For ZrTi2N3 (I4/mmm), the task is to tune the strain along [110] under uniaxial stress until the volume per atom is 10.237 Å³ to within 0.007 Å³. The calculations were done with PBEsol in VASP. Runs are limited to -2.25, -1.5, -0.75 and 0 %, and no other settings are available.

I started at 0 % and got 10.284 Å³. As the value is too high and stretching a crystal usually gives it more volume, the search shifts to -0.75 %. That run gave 10.236 Å³. This one is inside the tolerance, which ends the search. Interpolated between the runs, the setting for exactly 10.237 Å³ is about -0.734 %.